For GaHgSbTe (R3m), the aim is a mean nearest-neighbour distance of 2.654 Å within 0.001 Å, reached by varying the thickness of a film with (11-20) faces. The runs use PET-OMAD-S in UPET 0.3.1. Runs can be carried out at 4.4, 6.6, 8.9 and 11.1 Å, and at no other setting.

Starting at 8.9 Å, the calculation returns 2.660 Å.

To learn which way to move from a value above the target, a second calculation is carried out at 4.4 Å. It gives 2.638 Å.

As 4.4 Å and 8.9 Å give results on either side of the target, the next setting is 6.6 Å. It yields 2.654 Å.

The result therefore matches the target of 2.654 Å within the tolerance, and no further runs are needed.